Our aim was to tune the biaxial strain in the (001) plane until the minimum direct gap of PbZrO3 (Amm2) came within 0.006 eV of 2.674 eV. All runs were done in CP2K with LDA. Before these calculations, the crystal structures had been relaxed with PBEsol. The runs were limited to 0, +1, +2 and +3 %, so no other settings were available to us.

At 0 %, the result is 2.721 eV. The value from the first run, at the extreme setting, was too high. With only one direction left to go, we moved on to +1 %. This run gave 2.691 eV. Drawing a straight line through the last two results puts the target near +1.6 %, so we ran the closest available setting, +2 %, and got 2.662 eV. Neither +1 % nor +2 % gets within the tolerance of the target, even though 2.674 eV lies between their results and no setting lies between them. The best we have is +2 % at 2.662 eV. Interpolating linearly gives an estimate of about +1.6 %.